For AlGa5P6 (Pm), the share of Ga replaced by In is sought at which the lattice parameter b comes to 4.045 Å (within 0.010 Å). The runs use PBE in VASP 6.6.1. Only the settings 0, 40, 60, 80 and 100 % are available for runs.

A first run at 40 % yields 3.994 Å. The result falls short of the target. A second run, at 60 %, shows the direction and gives 4.044 Å. That is within the tolerance. The search stops here, after two runs.